Among 13 films that contain niobium, one with a density of states near the Fermi level of 0.51 states/eV per atom, within 0.02 states/eV per atom, is to be found. Candidates are calculated one at a time with PBEsol in Quantum ESPRESSO. Values of mean nearest-neighbour distance from earlier calculations are given for each candidate in the table below.

```
candidate,crystal structure,film,mean nearest-neighbour distance (Å)
Nb4N3(100),I4/mmm,6.5 Å,2.0974
Nb2Ag(001),–,"10 Å, Ag at the surface",2.8266
Nb2W(001),Fmmm,13.7 Å,2.7397
Zr2NbN3(10-10),P-3m1,11.0 Å,2.1369
TiNbCN(110),P4/mmm,4.3 Å,2.0751
TaNbN(100),P4/nmm,7.8 Å,2.1145
Nb2CN(10-10),R-3m,5.4 Å,2.0222
NbP(11-20),WC type,9.9 Å,2.4815
TiNbSi2(010),–,"8 Å, Nb at the surface",2.6179
Nb3CN2(100),C2/m,14.1 Å,2.1287
NbWO4(100),–,"10 Å, O at the surface",1.9584
NbSb2(010),C2/m,5.4 Å,2.7472
ZrNbN2(11-20),P-6m2,9.1 Å,2.1327
```

Earlier results for films that contain niobium show that those with a larger mean nearest-neighbour distance mostly have a higher density of states near the Fermi level. This was used to guide the choice. First candidate: Nb2CN(10-10). Result: 0.45 states/eV per atom. Too low. Next comes TaNbN(100), whose mean nearest-neighbour distance is larger (2.1145 Å). Result: 0.75 states/eV per atom. A straight line through the last two results puts the target at a mean nearest-neighbour distance of about 2.0407 Å. Of those left, TiNbCN(110) comes nearest (2.0751 Å) and gives 0.41 states/eV per atom. The value lies below the target. A larger mean nearest-neighbour distance is therefore sought, and Nb4N3(100), at 2.0974 Å, gives 0.52 states/eV per atom. With this, a crystal matching the target of 0.51 states/eV per atom is identified. The search ends here.